Calculations with AM05 in SIESTA 5.4.2 are used to find the pressure at which the volume per atom of In2PN (P3m1) matches 20.143 Å³, with a tolerance of 0.040 Å³. Runs were possible at 0, 1, 2 and 3 GPa only, and the discussion below is confined to these settings.

At 0 GPa, the initial calculation yields a value of 20.642 Å³.

At 2 GPa, the calculation gives 20.151 Å³. This setting was selected because the preceding value was too high and because pressure lowers the volume per atom.

This is sufficiently close to the target value of 20.143 Å³, and the search ends here.